The task is to find a crystal among 14 crystals of space group Pm-3m that contain sulfur whose density is 2.50 g/cm³. A deviation of 0.20 g/cm³ is allowed. We calculate one candidate after another with PBE in VASP.

We already have the mean atomic mass of each candidate. The table shows these values.

```
candidate  mean atomic mass (u)
ScSb3S                    88.46
Hf3S5                     86.97
SnPb3S4                  108.57
Zn4S                      58.72
NaS6                      30.76
HgS6                      56.14
Sn4S                     101.38
Mg3BeS                    22.80
SiS4                      31.27
Ag3SF                     74.93
Li3HS                     10.78
Be4S                      13.62
Sb3S2                     85.88
ScS4                      34.64
```

For crystals of space group Pm-3m that contain sulfur, earlier results link two properties. A higher mean atomic mass mostly comes with a higher density. We pick candidates with this in mind.

The first candidate is Li3HS. Its density comes out as 1.64 g/cm³. The last result is too low. We therefore try Mg3BeS, whose mean atomic mass of 22.80 u is higher. This gives 1.74 g/cm³. We are below the target. Next is ScS4, with a higher mean atomic mass of 34.64 u. Its result is 2.45 g/cm³. The result is close enough to the target. This crystal is the answer.